# Determination of the biaxial strain in the (001) plane at which Si4Ge5Sn (I-4m2) attains a prescribed volume per atom

For Si4Ge5Sn (I-4m2), the biaxial strain in the (001) plane is sought at which the volume per atom amounts to 22.8 Å³, with a tolerance of 0.1 Å³. Calculations with PBE in VASP 6.6.1 serve to find it. The settings open to calculation are restricted to -1.5, 0, +1.5 and +3 %.

A first calculation is made at 0 %, giving 23.3 Å³. The value obtained so far is too high. Since stretching a crystal usually gives it more volume, the next run is made at -1.5 %, which gives 22.9 Å³. With this result the target of 22.8 Å³ is reached within the tolerance, and the search is ended.